Finding the strain along [0001] under uniaxial stress that gives CaCN2 (R-3m) a wanted minimum direct gap

The task in this entry is to find the strain along [0001] under uniaxial stress at which the minimum direct gap of CaCN2 (R-3m) comes to 4.824 eV, with a tolerance of 0.020 eV. I use r2SCAN in VASP 6.6.1. Before these calculations I relaxed the crystal structures with a different method, PBEsol. I can only run calculations at the following settings: 0, +1.5, +3 and +4.5 %.

A first calculation at +1.5 % yields 4.679 eV. Too low. To find the direction I need a second point, and at +4.5 % I obtain 4.378 eV.

A straight line through the last two runs reaches the target at about +0.1 %. The nearest setting available is 0 %, which gives 4.824 eV. With this value inside the tolerance, the search is complete after three runs.